This search goes through 9 crystals of space group P3m1 one at a time, calculating the minimum direct gap with HSE06 in VASP 6.6.1, until one reaches 1.119 eV within 0.080 eV. Before these calculations, all structures were relaxed with PBEsol.

Below, for each candidate, is its mean atomic mass, which is known beforehand.

```
candidate    mean atomic mass (u)
Ge2SnSe3                     83.5
AlB3N4                       14.4
Mg2Cd4Se3S3                  69.3
AlIn2Sb3                    103.7
LuCuBiI                     143.6
AlIn2As3                     80.2
Si7Ge5                       46.6
AlGa5P6                      46.8
Ti2Si3C5                     24.0
```

As a guide: in earlier results for crystals of space group P3m1, a higher mean atomic mass usually came with a smaller minimum direct gap.

The first candidate is Mg2Cd4Se3S3, and its minimum direct gap comes out as 2.195 eV. As the result is above the target, the next candidate should have a higher mean atomic mass. Ge2SnSe3, at 83.5 u, comes out at 0.377 eV. A straight line through the last two results puts the target at a mean atomic mass of about 77.7 u. Of those left, AlIn2As3 (80.2 u) is nearest, and it gives 1.124 eV. This is the crystal we were looking for, so the search stops here.